Finding the biaxial strain in the (001) plane that gives WMoTe4 (Pm) a target density

Calculations with PBE+D3(BJ) in GPAW are used to find out at which biaxial strain in the (001) plane the density of WMoTe4 (Pm) equals 8.77 g/cm³, to within 0.02 g/cm³. No run can be made at settings other than 0, +1, +2 and +3 %.

The search starts at +2 %, where the result is 8.84 g/cm³.

So far the value is too high. It is known that stretching a crystal usually lowers its density, and this points to +3 % as the next setting. The run there returns 8.72 g/cm³.

The search ends without a setting inside the tolerance. Between +2 % and +3 %, two adjacent settings, the result passes through 8.77 g/cm³, yet neither run is close enough. The nearer one is +3 %, giving 8.72 g/cm³, and a linear estimate puts the target at roughly +2.6 %.